## Searching crystals that contain zirconium for a target maximum zone-centre phonon frequency without LO shift

The aim is to find, among 10 crystals that contain zirconium, a crystal with a maximum zone-centre phonon frequency without LO shift of 189.64 cm⁻¹, accepted within 20.00 cm⁻¹. Each candidate is calculated separately with PET-OMAD-S, using UPET. The following table gives the mean atomic mass of every candidate, which is known in advance.

```
candidate   structure  mean atomic mass (u)
Zr2HfN3         P-6m2                  67.2
Zr2HfTiSi8       Amm2                  52.8
ZrSi3Ge2C2       Cmm2                  43.1
Sr2ZrO4        I4/mmm                  47.2
ZrPd2          I4/mmm                 101.4
ZrHf4C5          C2/m                  86.5
ZrSi5Ge6           C2                  55.6
CaZrBi2          R-3m                 137.3
ZrWH2O6           R-3                  37.3
Zr2HfMoSi4       Pmmm                  71.2
```

For crystals that contain zirconium, earlier results indicate that the maximum zone-centre phonon frequency without LO shift is mostly lower where the mean atomic mass is higher. The search uses this to decide which candidate to try.

The search begins with ZrHf4C5, which gives 643.42 cm⁻¹.

The result is above the target. The search therefore moves to a crystal with a higher mean atomic mass, CaZrBi2 (137.3 u), which gives 178.97 cm⁻¹.

This crystal is the one that was looked for, so the search ends here.